The aim is to find the strain along [1-100] under uniaxial stress at which Ga3InTe4 (P3m1) has a volume per atom of 31.132 Å³, to within 0.007 Å³. I use SevenNet-l3i5+D3(BJ) in SevenNet 0.13.0. I can run calculations only at the following settings: 0, +0.5, +1 and +1.5 %.

I start at 0 % and obtain 30.985 Å³. So far the result is too low. Because stretching a crystal usually gives it more volume, the next run used +0.5 %. It gives 31.035 Å³. The linear estimate from the last two runs is about +1.47 %. I run the closest setting, +1.5 %, and get 31.129 Å³. This result lies within the tolerance of the target, and I stop after three runs.